At which biaxial strain in the (010) plane does the mean nearest-neighbour distance of TaAlO4 (Pbcn) come to 1.9162 Å, within 0.0020 Å? We answered this with MACE-MPA-0 calculations in MACE. Only -1.6, -0.8, 0, +0.8 and +1.6 % are available as settings for the runs.

A first calculation at 0 % yields 1.9068 Å. The current result is too low. Because stretching a crystal usually moves its atoms apart, the search moved to +1.6 %, which gave 1.9242 Å. The linear estimate is +0.86 %. The nearest setting we can use is +0.8 %. It gives 1.9163 Å. The target was 1.9162 Å, and this result is within the tolerance. The search ended after three runs.

The following table gives every run, in the order in which it was carried out.

```
strain (%)  mean nearest-neighbour distance (Å)
0                                        1.9068
1.6                                      1.9242
0.8                                      1.9163
```